This entry records a search among 13 crystals of space group R3m for a Debye temperature of 415.36 K, within 10.00 K. I run PET-OMat-S in UPET for one candidate at a time. For reference, here is the volume per atom of every candidate from earlier calculations.

```
candidate,volume per atom (Å³)
Ga4In4BiSb3As4,30.23
Al5SbAs3P,24.21
TaNbCo9W,11.87
Al5Sb2As2P,25.51
LiFe3Co3Ge4,12.59
Al2In3P5,24.07
Sc3HfCu8,15.02
Al5B2N7,9.35
Mn2NiAgSb2,19.77
AlCdSbS,28.13
Ag4Bi4Se7S,24.92
InBSb2,25.96
DyLuZn17,15.97
```

Earlier results for crystals of space group R3m show that those with a larger volume per atom mostly have a lower Debye temperature. I use this to guide the choice. I start with InBSb2, which gives 184.03 K. That is too low, so I take a crystal with a smaller volume per atom: DyLuZn17, with 15.97 Å³. It gives 309.71 K. The value falls short, so the next candidate is TaNbCo9W, with the smaller volume per atom of 11.87 Å³. I get 467.07 K. Going by a straight line through the last two results, the target lies near a volume per atom of 13.22 Å³. The closest remaining candidate is LiFe3Co3Ge4, at 12.59 Å³, which gives 428.67 K. That is too high, so I take a crystal with a larger volume per atom: Sc3HfCu8, with 15.02 Å³. It gives 317.12 K. After five runs, I have not found a suitable crystal. The results and the search rule place the wanted volume per atom between 12.59 Å³ and 15.02 Å³, and no remaining candidate lies there. LiFe3Co3Ge4 came closest, with 428.67 K.